Finding the biaxial strain in the (10-10) plane that gives Zr3Hf2C5 (R-3m) a chosen strain normal to the plane

For Zr3Hf2C5 (R-3m), we look for the biaxial strain in the (10-10) plane at which the strain normal to the plane comes to 0.24 %, within 0.06 %. Each run is a calculation with PET-OMat-S in UPET. Calculations are available only at the following settings: -1, -0.5, +0.5 and +1 %.

The search begins at +0.5 %, where the result is −0.28 %.

The value so far is too low. Since a crystal that is stretched in a plane usually gets thinner across it, the next setting should lie on the side this indicates, so we try −1 %. It gives 0.56 %.

A linear estimate from the last two runs puts the target at about −0.43 %. The nearest setting we can use is −0.5 %, and it gives 0.28 %.

With this, the target of 0.24 % is met within the tolerance, and the search is complete.